Calculations with r2SCAN+D3(BJ) in VASP 6.6.1 are used to track down the strain along [11-20] under uniaxial stress at which the volume per atom of Zr2HfSe3S3 (P3m1) comes to 23.190 Å³, allowing a margin of 0.040 Å³. Runs are available at -4.5, -3, -1.5 and 0 % and at no other settings.

Starting at 0 %, the calculation returns 23.925 Å³. It is known that stretching a crystal usually gives it more volume. Since the value found so far is too high, the search shifts accordingly to -1.5 %, where the result is 23.698 Å³.

On a linear estimate, the target lies at about -4.9 %. The nearest setting that can be used is -4.5 %, and it gives 23.212 Å³. This result is close enough to the target of 23.190 Å³, and the search stops.